**Pressure as a handle on the band gap of KLiTa2O6 (R32)**

In this exercise, the pressure is varied until the band gap of KLiTa2O6 (R32) lies within 0.005 eV of 2.590 eV. The band gap is calculated with PBEsol in ABINIT 10.8.3. Runs can only be set up at the following settings: 0, 1.5, 3 and 4.5 GPa.

The search begins at 0 GPa, which gives 2.523 eV. Since the starting setting was an extreme one and its result came out too low, the search can only move in one direction. Trying 1.5 GPa gives 2.559 eV. From a linear estimate based on the last two runs, the target lies near 2.8 GPa. The closest setting we can use is 3 GPa, giving 2.591 eV. This result lies within the tolerance, and the search ends here.